The biaxial strain in the (0001) plane is sought at which the density of InAg (P-3m1) comes to 8.77 g/cm³, to within 0.01 g/cm³. Runs use AM05 with SIESTA. The answer is limited to the computed settings, which are 0, +1, +2 and +3 %.

The search begins at 0 % with a result of 8.91 g/cm³. The current result is too high, and stretching a crystal usually lowers its density. The search therefore moves to +2 %. This gives 8.81 g/cm³. The last two results, joined by a straight line, point to about +2.8 %. At +3 %, the nearest setting, the result is 8.77 g/cm³. The run at +3 % gives 8.77 g/cm³, which meets the target of 8.77 g/cm³.

Below is a list of all runs, in the order in which they were made.

| strain (%) | density (g/cm³) |
|---|---|
| 0 | 8.91 |
| 2 | 8.81 |
| 3 | 8.77 |